Finding a crystal with a set maximum zone-centre phonon frequency without LO shift among crystals of three elements

The question was which of 13 crystals of three elements has a maximum zone-centre phonon frequency without LO shift of 170.08 cm⁻¹, within 30.00 cm⁻¹. We calculated the maximum zone-centre phonon frequency without LO shift for one candidate at a time with PBE in the unnamed code.

Values of mean nearest-neighbour distance for all candidates were available from earlier calculations:

```
candidate           mean nearest-neighbour distance (Å)
LiBiO3 (R-3c)                                    1.9671
NbAlO4 (C2/m)                                    1.8745
GeSnC14 (P-4m2)                                  1.6721
Sc2CN (P4/mmm)                                   2.2954
PdPtSi (P-62m)                                   2.4578
LuZrAu4 (C2/m)                                   2.9363
In3AsP2 (I-4m2)                                  2.6030
GaCuO2 (P3m1)                                    1.9225
BaZrTe3 (P6_3/mmc)                               3.1055
GaIn3N4 (Cm)                                     2.0741
ZrHfO4 (P2/c)                                    2.0756
Hf3Pb3N8 (Imm2)                                  2.1809
YScN2 (C2)                                       2.2945
```

The choice followed earlier results for crystals of three elements, in which a larger mean nearest-neighbour distance was mostly accompanied by a lower maximum zone-centre phonon frequency without LO shift.

We started with GaIn3N4, which gave 580.66 cm⁻¹.

The value was above the target. We moved to a larger mean nearest-neighbour distance and took In3AsP2 (2.6030 Å), which gave 303.63 cm⁻¹.

Joining the last two results by a straight line gave a mean nearest-neighbour distance of about 2.8580 Å. We took LuZrAu4, the nearest remaining candidate at 2.9363 Å, and got 175.97 cm⁻¹.

The result was within the tolerance, and the search ended with this crystal.